**Finding the strain along [0001] under uniaxial stress that gives Ag5Pb2O6 (P-31m) a chosen mean nearest-neighbour distance**

Using SIESTA 5.4.2 with vdW-DF-C09, runs at several values of the strain along [0001] under uniaxial stress are made until the mean nearest-neighbour distance of Ag5Pb2O6 (P-31m) is within 0.001 Å of 2.153 Å. Runs are available only at the following settings: -3.6, -2.4, -1.2 and 0 %.

Starting at 0 %, the calculation gives 2.161 Å. Going to -1.2 % is the natural next step, because the value is too high and stretching a crystal usually moves its atoms apart. The run at -1.2 % gives 2.153 Å. This result is close enough to the target of 2.153 Å, and the search stops after two runs.